The task is to find which of 10 films with (0001) faces that contain aluminium has a surface energy of 0.722 J/m², within 0.040 J/m². The surface energy is calculated for one candidate at a time with PBE in VASP 6.6.1.

Earlier calculations provide the mean nearest-neighbour distance for the candidates as follows.

| candidate | crystal structure | film | mean nearest-neighbour distance (Å) |
|---|---|---|---|
| Al3In(0001) | P6_3/mmc | 10.3 Å | 2.92 |
| AlCo2Si2(0001) | P-3m1 | 9.3 Å | 2.32 |
| AlGaO3(0001) | R-3 | 13.4 Å | 1.88 |
| AlAg(0001) | R-3m | 9.0 Å | 2.79 |
| AlCu4(0001) | R-3m | 10.4 Å | 2.56 |
| VAlBi(0001) | P3_112 | 7.2 Å | 2.72 |
| MgAl2(0001) | CdI2 type | 14.3 Å | 2.94 |
| Al3Cu2(0001) | P-3m1 | 20.2 Å | 2.50 |
| Al(0001) | hcp | 7.0 Å | 2.86 |
| Al3Ni2(0001) | P-3m1 | 14.8 Å | 2.44 |

The choice of candidate follows a trend from earlier results for films with (0001) faces that contain aluminium: where the mean nearest-neighbour distance is larger, the surface energy is mostly lower.

1. The first run, for Al3In(0001), yields a surface energy of 0.556 J/m².
2. Too low. The next candidate, VAlBi(0001), has a smaller mean nearest-neighbour distance of 2.72 Å and gives 0.711 J/m².

That is within the tolerance, which ends the search with this crystal.